Finding the biaxial strain in the (0001) plane at which Co (hcp) has the density we want

Here is the question. At which biaxial strain in the (0001) plane does the density of Co (hcp) reach 9.07 g/cm³, within 0.02 g/cm³? We answer it with PW91 calculations in VASP 6.6.1. The catch is that runs exist for -1.6, -0.8, 0, +0.8 and +1.6 % and for nothing in between.

At -1.6 %, the first run gives 9.28 g/cm³.

Right now we are too high. From physics, stretching a crystal usually lowers its density. So the next run should use 0 %. That run gives 9.08 g/cm³. This is close enough to 9.07 g/cm³. We are done, after two runs.